### Search for a given elastic constant C13 among crystals that contain scandium

Among 13 crystals that contain scandium, one with an elastic constant C13 of 49.82 GPa, within 3.00 GPa, was sought. Candidates were calculated one after another with MACE-MPA-0, using MACE. The following table lists the mean nearest-neighbour distance of every candidate, as obtained in earlier calculations.

```
candidate          mean nearest-neighbour distance (Å)
YSc4N5 (R-3m)                                   2.2912
YScN2 (P4/nmm)                                  2.2658
ScBN2 (P4/mmm)                                  2.0915
ScGaAg2S4 (I-42m)                               2.4005
ScAgPBr (R3m)                                   2.6181
ScCrAu2O4 (P-3m1)                               2.0753
ScTi2BiO6 (R3)                                  2.0569
LuSc3AlN5 (R3m)                                 2.2260
ScIn6BN8 (P-42m)                                1.9868
ScGa3O6 (R3)                                    1.9607
ScTi2FeO6 (R3)                                  1.9663
YScN2 (I4_1/amd)                                2.2984
LuY2ScO6 (P3m1)                                 2.2131
```

Among crystals that contain scandium, a larger mean nearest-neighbour distance had mostly gone with a lower elastic constant C13 in earlier results. The choice was guided by this.

The first candidate was ScGa3O6, whose elastic constant C13 came out as 108.83 GPa. Since the value exceeded the target, the next candidate was YScN2 (P4/nmm), with a larger mean nearest-neighbour distance of 2.2658 Å. Its result was 91.85 GPa. To bring the value down, ScGaAg2S4 was calculated next, its mean nearest-neighbour distance being 2.4005 Å and thus larger. The result was 47.91 GPa. The search ended here, since this was the crystal that had been sought.